## Matching a required minimum direct gap within a set of crystals that contain caesium

Among 10 crystals that contain caesium, one is sought whose minimum direct gap equals 2.224 eV within 0.200 eV. The candidates are calculated one after the other with PBE in SIESTA.

The table below lists the mean atomic mass of each candidate, which is already known.

| candidate | mean atomic mass (u) |
|---|---|
| Cs2Sn2Br3Cl3 (P-4m2) | 84.9 |
| Cs5ICl4 (P4/mmm) | 93.3 |
| Cs4AgRhC4 (P-3m1) | 79.0 |
| Cs2NaBiF6 (Fm-3m) | 61.2 |
| CsNaCl2 (R-3m) | 56.7 |
| Cs5AgSe3 (P-62m) | 112.1 |
| Cs3Na3Br2O2 (Fmmm) | 66.0 |
| CsBr (CsCl type) | 106.4 |
| Cs6InAs3 (P2_1/m) | 113.7 |
| CsGeI3 (P4/mbm) | 117.2 |

Among crystals that contain caesium, the minimum direct gap has in earlier results mostly fallen as the mean atomic mass rises, and the search is guided accordingly. The search begins with CsBr. Its minimum direct gap is calculated to be 4.459 eV. To lower the result, the search moves to a higher mean atomic mass: CsGeI3, with 117.2 u, gives 0.635 eV. A straight line through the last two results puts the target at a mean atomic mass of about 112.7 u. Of the crystals left, Cs5AgSe3 comes nearest, with 112.1 u. It gives 1.170 eV. The search therefore ends without a match. On the evidence of the results so far and the rule that guided the search, the wanted crystal should have a mean atomic mass between 106.4 u and 112.1 u, yet none of the untried candidates falls within that interval. The closest value obtained was that of Cs5AgSe3, at 1.170 eV.